Determination of the biaxial strain in the (0001) plane at which Ba3CaNb2O9 (P-3m1) attains a specified minimum direct gap

A value of the biaxial strain in the (0001) plane is sought for which Ba3CaNb2O9 (P-3m1) has a minimum direct gap of 2.86 eV, within 0.01 eV. The minimum direct gap is calculated with PBE using Quantum ESPRESSO. Runs are limited to the following settings: 0, +1, +2 and +3 %.

The initial run is carried out at 0 % and gives 2.94 eV.

The first run was made at an extreme of the available settings, and the value obtained was too high. Only the settings on one side therefore remain, and +1 % is taken next. It gives 2.86 eV.

Agreement with the target within the tolerance is reached, and the search is closed, two runs having been made.